The question is which biaxial strain in the (001) plane gives Zr2HfTiO8 (Cmm2) a mean nearest-neighbour distance of 2.0099 Å, within a tolerance of 0.0020 Å. Each step is a calculation with r2SCAN, carried out in VASP. Runs are available at -4.5, -3, -1.5 and 0 % and at no other settings.

The search begins at -3 %, where the result is 1.9907 Å.

So far the result is too low. Physics offers a guide here: stretching a crystal usually moves its atoms apart. Following that hint, the next run uses 0 % and yields 2.0232 Å.

Fitting a straight line to the last two points puts the target near -1.2 %. At -1.5 %, the nearest setting available, the result is 2.0088 Å.

That is within the tolerance, so the search ends there, after three runs.